The formation energy across crystals that contain niobium and the crystal closest to a target

Target: a formation energy of -1.20 eV/atom, with a tolerance of 0.06 eV/atom, from a pool of 15 crystals that contain niobium. We calculate candidates one by one with PBE+D3(BJ) in the unnamed plane-wave code. We already have the mean nearest-neighbour distance for all candidates from earlier calculations. Here they are.

```
candidate      structure  mean nearest-neighbour distance (Å)
NbVSe2S2            P3m1                               2.4504
Nb2Te3Se            P3m1                               2.7246
NbSbS4              P2/m                               2.4931
NbH5                I4/m                               1.5033
NbWS4                 Cm                               2.4178
NbW2MoS8            Pmm2                               2.4105
NbSeS             P6_3mc                               2.5084
NbW2Se2S4             Cm                               2.4425
Ta5NbSe3O9          P31m                               2.1682
NbPI               P-6m2                               2.6646
NbW3S8              Cmcm                               2.4119
Li2TaNbAs2Cl2      P-6m2                               2.5809
TaNbWSe5S             Cm                               2.5197
NbWO4              P-6m2                               2.0583
NbW3Se2S6           P3m1                               2.4431
```

Earlier results for crystals that contain niobium show that those with a larger mean nearest-neighbour distance mostly have a higher formation energy. We use this to choose the next candidate. First up is Ta5NbSe3O9, which gives -1.81 eV/atom. Too low, which points to a larger mean nearest-neighbour distance. NbVSe2S2, at 2.4504 Å, gives -0.92 eV/atom. Fit a straight line to the last two results and the target falls at a mean nearest-neighbour distance of roughly 2.3616 Å. We take NbW2MoS8, with 2.4105 Å, and get -1.02 eV/atom. So here is where the search ends. Going by the results so far and the rule we searched with, the crystal we want should have a mean nearest-neighbour distance between 2.1682 Å and 2.4105 Å. None of the untried candidates falls in that window. The closest we got was NbW2MoS8, at -1.02 eV/atom.